# Finding the share of Ge replaced by Sn that gives Ge8Te2Se5S (Pm) the wanted mean nearest-neighbour distance

We want to find the share of Ge replaced by Sn at which Ge8Te2Se5S (Pm) has a mean nearest-neighbour distance of 2.599 Å, within 0.006 Å. The runs are done with rev-vdW-DF2 in VASP. Keep in mind that calculations are available only at 0, 12.5, 50, 75 and 100 %, so the answer has to be one of these settings.

The first run, at 50 %, gives 2.665 Å.

This is too high, and one run does not tell us which way to go. A second run at 100 % gives 2.788 Å.

A straight line through the last two runs reaches the target at about 23 %. The nearest available setting is 12.5 %, which gives 2.602 Å.

The target is met within the tolerance, and the search is complete.

The following table gathers every run from the steps above, in the order they were made.

| share replaced (%) | mean nearest-neighbour distance (Å) |
|---|---|
| 50 | 2.665 |
| 100 | 2.788 |
| 12.5 | 2.602 |